Setting pressure so that ScGa2InO6 (R3) has the wanted density

This search concerns ScGa2InO6 (R3): which pressure gives a density of 6.15 g/cm³, within 0.02 g/cm³? Each run is a PBEsol calculation in VASP 6.6.1. We can only run the calculations at 0, 3, 6 and 12 GPa.

Run one is at 0 GPa. It gives 6.05 g/cm³. The value so far is too low. Since pressure raises the density, we move to 6 GPa, which gives 6.25 g/cm³. From the last two runs, a linear estimate points to 3.0 GPa. Rounding to the nearest available setting, we run at 3 GPa and obtain 6.15 g/cm³. This meets the target of 6.15 g/cm³ within the tolerance. The search is complete.